## Screening crystals that contain cadmium for a target volume per atom

The goal was to identify which of 16 crystals that contain cadmium has a volume per atom of 13.82 Å³ to within 0.70 Å³. For this purpose, the volume per atom was calculated with MACE-MPA-0 in MACE, one candidate after another.

For all candidates, the mean atomic mass is available in advance and is summarized below.

| candidate | mean atomic mass (u) |
|---|---|
| Nb3Cd (Pm-3n) | 97.8 |
| MgCdHg4O6 (P3m1) | 86.3 |
| ZnBeCdSe3 (P3m1) | 70.6 |
| Cd5PbTe5Se (P3m1) | 123.9 |
| YNbCd2O6 (Cc) | 50.3 |
| Mg2ZnCdSeS3 (Amm2) | 50.2 |
| Zn2CdHgS4 (P3m1) | 71.5 |
| MgZn4Cd3O8 (P3m1) | 46.9 |
| ZnCdO2 (R3m) | 52.4 |
| Ga2Cd3O6 (R3m) | 52.1 |
| CdCu7O8 (P3m1) | 42.8 |
| CdTiO3 (Pnma) | 41.7 |
| Mg2Cd2SeS3 (P3m1) | 56.1 |
| Cd3TeS2 (I-4m2) | 88.2 |
| Al2CdSO3 (R-3m) | 35.2 |
| ZnCd5Se4S2 (R3) | 84.0 |

The choice of candidates was guided by earlier results for crystals that contain cadmium, in which a higher mean atomic mass mostly goes together with a larger volume per atom.

The initial calculation, for ZnCdO2, gives 14.57 Å³. As the value lies above the target, the search continued with Mg2ZnCdSeS3, which has a lower mean atomic mass of 50.2 u and gives 24.06 Å³. Against the rule of thumb, Mg2ZnCdSeS3 yields a value further from the target, so the mean atomic mass alone cannot account for the trend. We continued with the candidates still left. As the value lies above the target, the search continued with Al2CdSO3, which has a lower mean atomic mass of 35.2 u and gives 12.51 Å³. A straight line through the last two results puts the target at a mean atomic mass of about 36.9 u. Of the candidates left, CdTiO3 comes nearest, with 41.7 u. It gives 11.35 Å³. The result for CdTiO3 did not follow the expected trend and moved away from the target, a reminder that the mean atomic mass is not all that matters. The search went on from there. As the value lies below the target, the search continued with MgZn4Cd3O8, which has a higher mean atomic mass of 46.9 u and gives 13.99 Å³. This candidate is accordingly the crystal in question, which brought the search to an end.